## Finding a chosen shear modulus in one of the crystals that contain antimony

Goal: find among 12 crystals that contain antimony one with a shear modulus of 38.3 GPa within 0.9 GPa. Candidates are calculated one after another using PET-MAD-S 1.6+D3(BJ) in UPET.

For each candidate, the volume per atom is already known from earlier calculations. The values are:

```json
[
  {"candidate": "Ca2Mg4Bi3Sb (Cm)", "volume per atom (Å³)": 29.2},
  {"candidate": "BiSbBr6 (C2)", "volume per atom (Å³)": 34.2},
  {"candidate": "CuBiSbCl (P3m1)", "volume per atom (Å³)": 29.2},
  {"candidate": "AlGa4Sb5 (I-4)", "volume per atom (Å³)": 28.6},
  {"candidate": "Bi4Sb4TeSe6S5 (Pm)", "volume per atom (Å³)": 27.3},
  {"candidate": "In4SbAsP2 (P-4m2)", "volume per atom (Å³)": 28.1},
  {"candidate": "AlGaIn2Sb4 (Cm)", "volume per atom (Å³)": 31.4},
  {"candidate": "Li2BiSbO6 (R3)", "volume per atom (Å³)": 10.7},
  {"candidate": "Sb4TeSe5 (Cm)", "volume per atom (Å³)": 28.1},
  {"candidate": "ScSb3Te4Se2 (Pm)", "volume per atom (Å³)": 30.4},
  {"candidate": "BiSb3Te5Se (Cm)", "volume per atom (Å³)": 32.5},
  {"candidate": "Ga4SbAs3 (Amm2)", "volume per atom (Å³)": 23.9}
]
```

Among crystals that contain antimony, a larger volume per atom mostly goes with a lower shear modulus. This is known from earlier results. The search uses it to pick candidates.

CuBiSbCl is calculated first. It gives 15.4 GPa. The value is too low, so the search moves to a smaller volume per atom. Ga4SbAs3 has 23.9 Å³, and its result is 37.9 GPa. The target was 38.3 GPa. This crystal meets it. No further candidates are needed.